**Finding a crystal with a set formation energy among crystals of space group Cm**

Which of 12 crystals of space group Cm has a formation energy of -0.268 eV/atom, to within 0.040 eV/atom? We calculate the formation energy with LDA in SIESTA, one candidate at a time. Earlier calculations have already provided the mean nearest-neighbour distance for all candidates. They are collected in the following table.

| candidate | mean nearest-neighbour distance (Å) |
|---|---|
| AlGa4InSe3S3 | 2.3928 |
| AlIn3As4 | 2.5373 |
| AlGaIn4N6 | 2.0330 |
| Ga6Sb2As3P | 2.5643 |
| NaLiSi2Ge2N6 | 1.8128 |
| Ge2BiSb3Te8 | 2.9750 |
| In4As2PN | 2.3774 |
| Ga5As3P2 | 2.3835 |
| AlIn5As2P4 | 2.4720 |
| Ga3As2P | 2.3892 |
| Ge4SnTe4Se | 2.8022 |
| YGaN2 | 2.0259 |

Earlier results for crystals of space group Cm show that those with a larger mean nearest-neighbour distance mostly have a higher formation energy. We use this to guide the choice. First we calculate Ga6Sb2As3P and find -0.016 eV/atom. The result is above the target. We therefore try Ga5As3P2, with a smaller mean nearest-neighbour distance of 2.3835 Å, and obtain -0.352 eV/atom. A linear estimate from the last two results points to a mean nearest-neighbour distance of about 2.4287 Å. Of those left, AlGa4InSe3S3 is nearest at 2.3928 Å. It gives -0.682 eV/atom. Here the rule of thumb fails: the result for AlGa4InSe3S3 moved away from the target. The mean nearest-neighbour distance alone does not fix the outcome, and we keep searching. We fall short of the target, so the next candidate is AlIn3As4, with a larger mean nearest-neighbour distance of 2.5373 Å. Its result is -0.285 eV/atom. The search is finished, since this crystal comes close enough to -0.268 eV/atom. It took four runs.